For AlInSe2 (Cm), the strain along [100] under uniaxial stress that gives a minimum direct gap of 2.23 eV, within 0.03 eV, is sought with GLLB-SC calculations in GPAW 26.7.0. Structural relaxation used a different method, PBE+D3(BJ). Only the settings -2, -1, 0, +1 and +2 % are available for runs.

The first run, at 0 %, gives 2.09 eV.

One run cannot tell which way raises the value. A run at −1 % gives 2.23 eV. That meets the target of 2.23 eV within tolerance. The search stops here, after two runs.